**Finding the biaxial strain in the (0001) plane that gives Hf5Ga3 (P6_3/mcm) a chosen volume per atom**

The question is at which biaxial strain in the (0001) plane the volume per atom of Hf5Ga3 (P6_3/mcm) reaches 19.6 Å³. A tolerance of 0.1 Å³ is allowed. Calculations with PBEsol in VASP 6.6.1 answer it. Only the following settings can be computed: -2.4, -1.2, 0, +1.2 and +2.4 %.

The first run is at 0 %. It gives 19.0 Å³. The value so far is too low. We know that stretching a crystal usually gives it more volume. The next setting is therefore +1.2 %. It gives 19.3 Å³.

The linear estimate from the last two runs is about +2.4 %. We run the nearest setting, +2.4 %. The result is 19.6 Å³. The target of 19.6 Å³ is met within the tolerance. The search stops here.